Target: a mean nearest-neighbour distance of 2.5337 Å for In5AsP4 (I-4), within 0.0040 Å. Setting varied: pressure. Method: PBE in GPAW 26.7.0. Values are available at 0, 2, 4 and 6 GPa. Other settings have no entries.

We start at 0 GPa. This gives 2.5843 Å.

The current value is too high. The next setting is 4 GPa, because pressure usually brings the atoms closer together. The result is 2.5339 Å. That is within the tolerance. In total the search took two runs.